### Selecting a crystal with a set Young's modulus from crystals of three elements

Among 12 crystals of three elements, the workflow seeks one with a Young's modulus within 10.0 GPa of 205.9 GPa, calculating the Young's modulus with MACE-MPA-0 in MACE for one candidate at a time.

The following mean nearest-neighbour distances come from earlier calculations on the candidates.

```
candidate         mean nearest-neighbour distance (Å)
Mg4CuO5 (I4/m)                                 2.1111
YZr2Ti (P3m1)                                  3.0764
Al2PN (P-4m2)                                  2.0494
Fe2Ni3Pt3 (Cmmm)                               2.6105
TaMn2B6 (P6/mmm)                               1.9154
BaNa2S2 (P-3m1)                                2.9150
AlFeO3 (R3c)                                   1.9167
Al6CoNi (P-6m2)                                2.4153
Ta2NbN3 (R32)                                  2.2236
Pt3SnTe8 (P-3m1)                               2.7525
Sn3Se2S (P-3m1)                                2.9792
Al4PtIr2 (C2/m)                                2.5165
```

Earlier results for crystals of three elements indicate that those with a larger mean nearest-neighbour distance mostly have a lower Young's modulus, and the search uses this.

First, Al6CoNi is calculated. Its Young's modulus is 96.9 GPa.

This is too low, so the next candidate has a smaller mean nearest-neighbour distance: Mg4CuO5, with 2.1111 Å. It gives 205.1 GPa.

This crystal is the one sought, and the search ends.